A target longitudinal speed of sound among crystals that contain tantalum

Which of 10 crystals that contain tantalum has a longitudinal speed of sound of 5.532 km/s, within 0.070 km/s? We calculated the longitudinal speed of sound one candidate at a time with MACE-MPA-0 in MACE. Earlier calculations give the volume per atom of each candidate, listed below.

```
candidate           volume per atom (Å³)
Ta4SiC3 (Pm-3m)                   12.376
Sr2LaTaN4 (C2/m)                  15.846
TaMoN2 (P6_3/mmc)                 10.404
Zr2Ta3C2N3 (I4mm)                 11.543
Ta6As5P (P-62m)                   16.991
TaAg3 (Cu3Au type)                18.154
TaNbN2 (Fdd2)                     10.822
Ta2W2C3N (Fmm2)                   10.741
TaSi7C8 (R3m)                     11.027
Ti2TaNbO8 (C2/m)                  11.484
```

Since crystals that contain tantalum with a larger volume per atom have mostly shown a lower longitudinal speed of sound in earlier results, the candidates are chosen with this in mind. We started with TaMoN2, which gives 7.302 km/s. Since the result is too high, we chose Sr2LaTaN4, whose volume per atom is larger at 15.846 Å³, and obtained 5.533 km/s. The target, 5.532 km/s, is thus matched within the tolerance, and the search ends with this crystal after two runs.